At which strain along [0001] under uniaxial stress does the minimum direct gap of P (R-3m) come to 3.181 eV, within 0.007 eV? Calculations with vdW-DF-cx in Quantum ESPRESSO answer this. Before these calculations, a relaxation with HSE06+D3 fixed the crystal structures. Runs are possible at -1.2, 0, +1.2 and +2.4 % only.

The first run, at −1.2 %, gives 3.091 eV. The first result, from a setting at the end of the range, lies below the target. The remaining settings all lie on one side, and the search picks 0 % from them. This run returns 3.132 eV. By a linear estimate from the last two runs, the target lies at about +1.4 %. At the nearest setting, +1.2 %, the result is 3.183 eV. The value falls within the tolerance of the target, which ends the search.

All runs appear below in the sequence in which they were carried out.

```
strain (%)  minimum direct gap (eV)
−1.2                          3.091
0                             3.132
1.2                           3.183
```